Which of 8 crystals of two elements reaches a minimum direct gap of 3.127 eV, to within 0.200 eV? Candidates are calculated in turn with RPBE in ABINIT.

The following table collects the mean nearest-neighbour distance of each candidate from earlier calculations.

```
candidate             mean nearest-neighbour distance (Å)
CdS (zinc blende)                                   2.601
BaO (rock salt)                                     2.827
SiO2 (rutile)                                       1.774
InP (wurtzite)                                      2.603
BaTe (rock salt)                                    3.591
AlP (zinc blende)                                   2.399
SiO2 (P6_222)                                       1.625
Li2Te (antifluorite)                                2.859
```

Earlier results for crystals of two elements show that those with a larger mean nearest-neighbour distance mostly have a smaller minimum direct gap, and this guides the choice of candidates.

1. The first candidate is BaTe, with a minimum direct gap of 2.162 eV.
2. The value is too low, which points to a smaller mean nearest-neighbour distance. The next candidate, Li2Te at 2.859 Å, gives 3.124 eV.

This is the crystal sought, and the search ends.